At which strain along [0001] under uniaxial stress does the volume per atom of Sc2InN3 (P-3m1) come to 11.203 Å³, to within 0.010 Å³? Calculations with LDA in GPAW are used to find out. Runs are limited to -2, -1, 0, +1 and +2 %.

The first run, at 0 %, gives 11.264 Å³. Given that the present value is too high and that stretching a crystal usually gives it more volume, the appropriate next setting is -1 %. It gives 11.198 Å³. The deviation from the target is within the tolerance, which ends the search.